### Matching a wanted electron affinity in SnS2 (single layer) by changing the share of S replaced by Se

I search for the share of S replaced by Se that gives SnS2 (single layer) an electron affinity of 5.519 eV, within 0.002 eV. The runs use PBEsol in CP2K 2026.2. I can run the calculations at 0, 50, 75 and 100 % and at no other settings.

At 100 %, the first run comes out at 5.355 eV. A value below the target came from the very first run, which used an extreme setting. Only the settings on the opposite side are left, and 50 % is tried next, giving 5.512 eV. The step helps but falls short, so 0 % is next. It gives 5.518 eV. That result is close enough to 5.519 eV, and the search ends after three runs.